A search for a set substitution energy across phosphorus-doped crystals that contain lead

Among 10 phosphorus-doped crystals that contain lead, we look for one whose substitution energy equals -1.51 eV within 0.08 eV. UPET 0.3.1 calculates the substitution energy at the PET-OMat-S level for one candidate at a time.

The table below lists the change in volume per atom of each candidate from earlier calculations.

| candidate | crystal structure | defect | change in volume (%) |
|---|---|---|---|
| Pb2SeS | R-3m | P-doped, cell of 28 atoms | -0.516 |
| Pb2TeSe | P-1 | P-doped, cell of 32 atoms | -0.807 |
| SiGe2Pb | R3m | P-doped, cell of 28 atoms | -0.344 |
| Si5PbC6 | P3m1 | P-doped, cell of 36 atoms | 3.054 |
| Pb2TeS | R-3m | P-doped, cell of 28 atoms | -0.525 |
| PbS | rock salt | P-doped, cell of 32 atoms | -0.525 |
| MoPb2 | P6_222 | P-doped, cell of 27 atoms | 0.748 |
| CdPbTeSe | R3m | P-doped, +3% biaxial strain in the (0001) plane, cell of 28 atoms | -1.038 |
| Pb6Te5Se | C2/m | P-doped, cell of 24 atoms | -2.825 |
| Si5Ge6Pb | P3m1 | P-doped, cell of 36 atoms | -0.319 |

Among phosphorus-doped crystals that contain lead, those with a larger change in volume per atom mostly have a lower substitution energy, according to earlier results. We use this to choose the next candidate.

First, P-doped Pb6Te5Se yields 1.32 eV.

The result exceeds the target. We move to a larger change in volume per atom and take P-doped MoPb2 (0.748 %), which yields -1.45 eV.

The result lies within the tolerance, so this is the crystal we look for, found after two runs.